Among 11 crystals of space group I-4m2 that contain oxygen, one is sought whose band gap equals 2.94 eV within 0.10 eV. Each candidate is calculated in turn with r2SCAN in VASP 6.6.1. The table below lists the mean nearest-neighbour distance of each candidate, taken from earlier calculations.

| candidate | mean nearest-neighbour distance (Å) |
|---|---|
| NbSi2BiO8 | 1.7328 |
| CdCo4O5 | 1.9919 |
| SnAsO4 | 1.9954 |
| SnSbO4 | 2.0889 |
| NbVBi2O8 | 1.8830 |
| BaSrCu4O4 | 1.9765 |
| TaNbB2O8 | 1.5690 |
| ScNbSiGeO8 | 1.7468 |
| SnBiO4 | 2.1053 |
| Sc3Ti2N3O4 | 1.9835 |
| Zn4CdO5 | 2.0005 |

In earlier results for crystals of space group I-4m2 that contain oxygen, those with a larger mean nearest-neighbour distance mostly had a smaller band gap. The search relies on this trend when choosing candidates.

The first calculation is made for CdCo4O5 and yields 0.00 eV. Because the last result is too low, the search moves to a crystal with a smaller mean nearest-neighbour distance, namely TaNbB2O8 (1.5690 Å). The result is 3.28 eV. Because the last result is too high, the search moves to a crystal with a larger mean nearest-neighbour distance, namely ScNbSiGeO8 (1.7468 Å). The result is 3.50 eV. The value for ScNbSiGeO8 runs against the expected trend and lies further from the target. Other factors besides the mean nearest-neighbour distance play a part, and the search continues. Since the result is above the target, a crystal with a larger mean nearest-neighbour distance is chosen next. This is NbVBi2O8, whose mean nearest-neighbour distance is 1.8830 Å, and its result is 2.96 eV. This crystal meets the target of 2.94 eV within the tolerance, and the search ends after four runs.